### Selecting from films that contain lead by electron affinity

We search 9 films that contain lead for one with an electron affinity of 4.61 eV (to within 0.07 eV), calculating candidates one by one with HSE06@PBE in GPAW 26.7.0. Structural relaxation was done separately, with rev-vdW-DF2.

Earlier calculations give the band gap of each candidate, listed below.

```
candidate,film,band gap (eV)
PbSe(110),"13 Å, Pb at the surface",1.369
Pb2BrCl3(001),"9 Å, Br at the surface",4.067
CdPb2Se3(110),"13 Å, Cd at the surface",0.695
MgSn2PbS4(110),"12 Å, Mg at the surface",1.446
Pb2Cl3F(001),"9 Å, F at the surface",4.847
GePb2Se3(110),"13 Å, Ge at the surface",1.033
SnPb2Se3(110),"13 Å, Sn at the surface",1.284
PbCl2(001),"9 Å, Cl at the surface",4.380
PbSnS2(110),"12 Å, Pb at the surface",1.575
```

Earlier results for films that contain lead show that those with a larger band gap mostly have a smaller electron affinity, which guides our choice among them.

We start with MgSn2PbS4(110), which gives 3.02 eV.

Since the value falls short, we try CdPb2Se3(110), whose band gap is smaller at 0.695 eV. It gives 4.73 eV.

By a linear estimate the target lies at a band gap of about 0.748 eV. GePb2Se3(110) (1.033 eV) is the nearest candidate left and gives 4.56 eV.

This crystal fits the search, and no further candidates need to be checked.